Suppose we need ScN (rock salt) with a bulk modulus of 238.3 GPa, within 1.0 GPa. Which pressure achieves this? Calculations with PBEsol in Quantum ESPRESSO 7.5 will tell. Calculations are available only at the following settings: 0, 1.5, 3 and 6 GPa.

At 0 GPa, the first result is 214.6 GPa.
Our first choice was an extreme setting, and it produced a value that is too low. Only one side of the range is left to search. Running 3 GPa gives 226.8 GPa.
Drawing a straight line through the last two points gives an estimate of about 5.8 GPa. We run the nearest setting, 6 GPa, and get 238.9 GPa.
This is within the tolerance, so the search ends.